Calculations with MACE-MPA-0 in MACE were run on one candidate at a time to find which of 15 crystals of four elements had a longitudinal speed of sound of 6.374 km/s, within 0.200 km/s.

The following values of volume per atom, one per candidate, came from earlier calculations.

```
candidate,structure,volume per atom (Å³)
HfNb2CN2,P3m1,11.33
Na2LaLuS4,C2/m,24.00
AlGa2SbAs2,Pm,25.49
VAlNi2O6,R3,9.66
MgSnSeC,Amm2,20.87
Zn6CdTe5Se2,R3m,28.97
BaIn2SbP,P6_3mc,32.96
ZrTi2MoGe4,C2/m,17.66
Sc3Ga2InN6,Cm,11.08
TiFe3NiPt,Amm2,12.98
Ti4Ni3PtSi4,Pm,13.73
Cu6Ag6Sn3Sb,Pmm2,17.21
TiTaCo5Ru,Pmm2,12.40
Nb2CrCN2,P-3m1,10.18
SrAsNO2,P4/mmm,11.90
```

The choice was guided by earlier results for crystals of four elements: in most of them, a larger volume per atom came with a lower longitudinal speed of sound.

HfNb2CN2 was calculated first and gave 6.958 km/s. To bring the value down toward the target, Ti4Ni3PtSi4 was taken next for its larger volume per atom of 13.73 Å³. The result was 6.485 km/s. This crystal met the tolerance, and the search ended with it. In total, two runs were made.